Search over strain along [0001] under uniaxial stress for a target minimum direct gap in CdSe (wurtzite)

Calculations with PBEsol in GPAW are used to find the strain along [0001] under uniaxial stress at which the minimum direct gap of CdSe (wurtzite) equals 0.449 eV to within 0.008 eV. Only 0, +1, +2 and +3 % are available as settings for the runs.

Run 1 at 0 %: 0.541 eV. Setting +1 % was chosen next. The first run, at the end of the available range, had given a value above the target, which leaves only settings on one side. The run with +1 % gives 0.508 eV. The last two runs, joined by a straight line, point to roughly +2.8 %. Run at +3 %: 0.432 eV. With the target bracketed by +1 % and +3 %, the intermediate setting +2 % is chosen. It gives 0.472 eV. Neither +2 % nor +3 % gives a result within tolerance, although the target of 0.449 eV lies between them and no setting exists in between. The better of the two is +3 %, at 0.432 eV. A linear estimate places the target at approximately +2.6 %.